Among 14 crystals of three elements, one with a minimum direct gap of 1.196 eV is sought. The tolerance is 0.100 eV. Calculations run one by one with FLEUR and revPBE. These calculations start from structures relaxed with PBEsol. The table gives the known mean atomic mass for every candidate.

| candidate | structure | mean atomic mass (u) |
|---|---|---|
| BaSnO3 | cubic perovskite | 60.8 |
| Ga6AsP5 | P3m1 | 54.0 |
| CaSb2O6 | P-31m | 42.2 |
| Mg3Sn2O5 | I4/mmm | 39.0 |
| SnPb3Te4 | P4/mmm | 156.3 |
| Zn3CdTe4 | Cm | 102.4 |
| LiInO2 | P6_3/mmc | 38.4 |
| ZnIn2O4 | spinel | 51.3 |
| SiGeO4 | Cmmm | 27.5 |
| MgZnO2 | C2/m | 30.4 |
| ScInO3 | R3c | 41.6 |
| YNbO4 | P-4m2 | 41.0 |
| HfSiO4 | P2_1/c | 45.1 |
| Al2SbP | R3m | 51.7 |

Earlier results for crystals of three elements show a trend. Those with a higher mean atomic mass mostly have a smaller minimum direct gap. This guides the choice of candidate. The calculation for ScInO3 comes first. Its minimum direct gap is 3.000 eV. The target is lower. Hence Zn3CdTe4 is tried, whose mean atomic mass is higher at 102.4 u. Its value is 1.158 eV. The crystal matches the target within the tolerance. No further candidates are needed.